# Locating a desired band gap among crystals of two elements

This section looks among 9 crystals of two elements for one whose band gap lies within 0.200 eV of 4.846 eV. Each candidate was calculated in turn with DD-r2SCANH in the unnamed plane-wave code. The structures used here had previously been relaxed with r2SCAN+D3(BJ). Below, each candidate is listed with its mean atomic mass, which is already known.

| candidate | structure | mean atomic mass (u) |
|---|---|---|
| Bi2Te3 | R-3m | 160 |
| MoSe2 | P6_3/mmc | 85 |
| MoS2 | P6_3/mmc | 53 |
| SiS2 | Ibam | 31 |
| SeC | Pnma | 45 |
| V2O5 | P2_1/m | 26 |
| H11C19 | P2_1/c | 8 |
| Bi2Se3 | R-3m | 131 |
| SiTe2 | Ibam | 94 |

Among crystals of two elements, a higher mean atomic mass has mostly gone with a smaller band gap in earlier results. This guided the choice of candidates.

A first calculation for Bi2Te3 gave 0.849 eV. With the result too low, a lower mean atomic mass was called for, and SiS2 (31 u) came next, giving 4.822 eV. With this result inside the tolerance, this crystal is the one sought, found after two runs.